For CdF2 (fluorite), I'm looking for the pressure that gives a volume per atom of 12.67 Å³ ± 0.02 Å³, using r2SCAN in VASP. The runs are limited to the following settings: 0, 1.5, 3 and 4.5 GPa.

First run at 0 GPa: 13.15 Å³. Pressure lowers the volume per atom. Given that the value is too high, 1.5 GPa is the sensible next setting, and it gives 12.98 Å³. Drawing a straight line through the last two results puts the target near 4.2 GPa. I ran the nearest setting, 4.5 GPa, and got 12.68 Å³. That is within the tolerance, so the search stops here.